For a set of 13 indium-doped crystals that contain germanium, a candidate with a substitution energy of 1.145 eV, within 0.100 eV, was sought. The calculations were performed with the unnamed plane-wave code and PBEsol, one candidate at a time. The following table lists the candidates together with their distance to the site's neighbours, taken from earlier calculations.

```
candidate	crystal structure	defect	mean distance to neighbours (Å)
SiGe3O8	C2	In-doped, cell of 24 atoms	2.0339
Si5Ge	P-3m1	In-doped, cell of 48 atoms	2.5145
GeSn5	Cm	In-doped, cell of 24 atoms	2.7743
SiGeSn2	P3m1	In-doped, cell of 32 atoms	2.5974
CdGeAs2	I-42d	In-doped, cell of 32 atoms	2.6036
BaPdSiGe2	I4mm	In-doped, cell of 25 atoms	2.7188
Si3Ge3N8	Pm	In-doped, cell of 28 atoms	2.0264
SiGe2Sn	R3m	In-doped, cell of 32 atoms	2.5817
La2MgGeO6	R-3	In-doped, cell of 40 atoms	2.0987
BaMgAgGe2	I-4m2	In-doped, cell of 45 atoms	2.8000
Cu2HgGeS4	I-42m	In-doped, +1.5% biaxial strain in the (001) plane, cell of 32 atoms	2.5357
BeCdGe2As4	I-4	In-doped, cell of 40 atoms	2.6054
Si3GeSn2N8	Pm	In-doped, cell of 28 atoms	2.0577
```

Among indium-doped crystals that contain germanium, a larger distance to the site's neighbours has been found in earlier results to go mostly with a lower substitution energy, and the selection was guided accordingly.

The search was started with In-doped Si3GeSn2N8, giving 1.561 eV.

As the value was too high, In-doped La2MgGeO6 was taken next because of its larger distance to the site's neighbours of 2.0987 Å. A value of 3.701 eV was obtained.

With In-doped La2MgGeO6, the result departed from the target despite the rule of thumb, so the distance to the site's neighbours is evidently not decisive on its own. The search was then continued. A crystal with a larger distance to the site's neighbours was required, since the result was too high. For In-doped Si5Ge, with 2.5145 Å, the calculation yielded 1.166 eV.

Since this result lies within the tolerance, the search was concluded with this crystal.